Finding a target minimum direct gap among crystals of space group P3_121

This search looks for a crystal with a minimum direct gap of 5.889 eV, within 0.200 eV, among 14 crystals of space group P3_121. Each candidate in turn gets an r2SCAN calculation in VASP.

Earlier calculations provide the following values of the mean nearest-neighbour distance for the candidates.

| candidate | mean nearest-neighbour distance (Å) |
|---|---|
| BSbO4 | 1.54 |
| BeF2 | 1.55 |
| TiO2 | 1.81 |
| InNO4 | 1.51 |
| AlAsO4 | 1.69 |
| SnO2 | 1.95 |
| InPO4 | 1.62 |
| BeBr2 | 2.20 |
| CdTe | 2.87 |
| B2Se3 | 1.94 |
| CdF2 | 2.23 |
| InSbO4 | 1.91 |
| InAsO4 | 1.76 |
| BNO4 | 1.40 |

Earlier results for crystals of space group P3_121 show that those with a larger mean nearest-neighbour distance mostly have a smaller minimum direct gap. This guides the choice of the next candidate.

The search begins with BSbO4. Its minimum direct gap comes out at 3.145 eV. The result lies below the target. We move to a smaller mean nearest-neighbour distance and take BNO4 (1.40 Å), which yields 6.026 eV. This crystal is the one the search looks for, so the search ends here.